We look for the pressure that brings the mean nearest-neighbour distance of CdCu4HgSn2Te8 (Amm2) to 2.558 Å within 0.005 Å, using PET-OMAD-S in UPET. The set of possible settings consists of 0, 2, 4 and 8 GPa and nothing in between.

The search begins at 0 GPa, which gives 2.621 Å. The current result is too high. We use the fact that pressure usually brings the atoms closer together and choose 2 GPa as the next setting. This run gives 2.588 Å. A linear estimate puts the target at about 3.8 GPa. The closest available setting is 4 GPa, which yields 2.561 Å. This matches the target 2.558 Å within the tolerance, so no further run is needed. The search uses three runs.